The aim of this search is to find which of 12 crystals of space group Cmcm has a volume per atom of 11.098 Å³, within 0.200 Å³. The volume per atom is calculated with rigid-ion Morse in LAMMPS for one candidate at a time.

The following table gives the mean atomic mass of each candidate, which is known beforehand.

```
candidate  mean atomic mass (u)
MgZr2O5                    35.8
Al2SnO5                    31.6
CaZrO3                     35.9
ZrAl2O5                    28.1
Li4SiO4                    13.3
Li4GeO4                    18.3
SrSnO3                     50.9
Al2O3                      20.4
SrMgO2                     36.0
TiSiO4                     23.3
BaSr2O3                    60.1
Li4SnO4                    23.4
```

Earlier results for crystals of space group Cmcm indicate that a higher mean atomic mass mostly goes together with a larger volume per atom. The choice of candidates was based on this. The first calculation is made for CaZrO3 and gives 13.184 Å³. This is too high, so a crystal with a lower mean atomic mass is tried next: TiSiO4, whose mean atomic mass is 23.3 u. It gives 10.996 Å³. With this result the search is complete: this crystal is the one that was looked for, and it took two runs to find it.